**Identifying a candidate with the required band gap among crystals of space group Cm that contain sulfur**

Which of 10 crystals of space group Cm that contain sulfur has a band gap of 3.1 eV, within 0.1 eV? To answer this, candidates are calculated one after another using PBE0@PBE in GPAW 26.7.0. Note on method: the structures were relaxed with r2SCAN ahead of, and independently of, the calculations reported here. The candidates, with their previously known mean atomic masses, are these:

<table>
<tr><th>candidate</th><th>mean atomic mass (u)</th></tr>
<tr><td>ZnHgS2</td><td>82.5</td></tr>
<tr><td>Pb6Te3Se2S</td><td>151.3</td></tr>
<tr><td>Pb2TeS</td><td>143.5</td></tr>
<tr><td>In4TeSe2S</td><td>97.1</td></tr>
<tr><td>ZnCd5S6</td><td>68.3</td></tr>
<tr><td>MgCd5S6</td><td>64.9</td></tr>
<tr><td>MgCd4HgSe3S3</td><td>84.0</td></tr>
<tr><td>Si2Sn2SO7</td><td>36.5</td></tr>
<tr><td>Mg2ZnCdSeS3</td><td>50.2</td></tr>
<tr><td>Mg2Zn2SeS3</td><td>44.3</td></tr>
</table>

Among crystals of space group Cm that contain sulfur, a higher mean atomic mass has mostly gone with a smaller band gap in earlier results. This trend is used to choose which candidate to try. The first candidate is ZnHgS2, whose band gap comes out at 2.1 eV. The result lies below the target. The next choice, Mg2Zn2SeS3, has a lower mean atomic mass of 44.3 u and gives 4.1 eV. Linear estimate from the last two results: mean atomic mass about 63.4 u. Closest remaining candidate: MgCd5S6, at 64.9 u. Result: 3.1 eV. With this the search is complete after three runs: this is the crystal required.